At which thickness of a film with (001) faces does the minimum direct gap of RbF (rock salt) come to 5.751 eV, within 0.004 eV? We answer this with r2SCAN calculations in the unnamed plane-wave code. The search is limited to the settings 5.7, 11.5, 17.2 and 23 Å.

First run: at 5.7 Å, the value is 5.606 eV.

An extreme setting was tried first. The value there is too low. Only one direction is left open. Setting 17.2 Å is run next. It yields 5.749 eV. The result is close enough to 5.751 eV. No further run is needed.